## La3AgGeS7 (P6_3): control of the volume per atom by variation of the biaxial strain in the (0001) plane

Runs at different values of the biaxial strain in the (0001) plane were performed with SevenNet-0+D3(BJ) in SevenNet in order to bring the volume per atom of La3AgGeS7 (P6_3) to 23.0 Å³, within 0.1 Å³. The set of settings for which runs are possible is limited to -2, -1, 0, +1 and +2 %.

A first run at 0 % gives 22.5 Å³.

The last value was found to be too low. This points to the side of +2 %, because stretching a crystal usually gives it more volume, and a value of 23.0 Å³ was obtained with that setting. This result meets the target within the tolerance. The search was accordingly concluded, two runs having been made in all.